Using LAMMPS 22 Jul 2025 with MEAM, we vary the biaxial strain in the (001) plane for MnFeCo2 (Imm2) until its volume per atom comes to 11.76 Å³, within 0.03 Å³. Only the settings -2.4, -1.2, 0, +1.2 and +2.4 % can be computed, and the search is restricted to them.

A first run at 0 % yields 11.47 Å³. The current result is too low, and stretching a crystal usually gives it more volume. The search accordingly continues with +1.2 % and obtains 11.63 Å³. A straight line through the last two runs reaches the target at about +2.2 %. The nearest available setting is +2.4 %, which gives 11.78 Å³. With this, the target is met and the search is complete.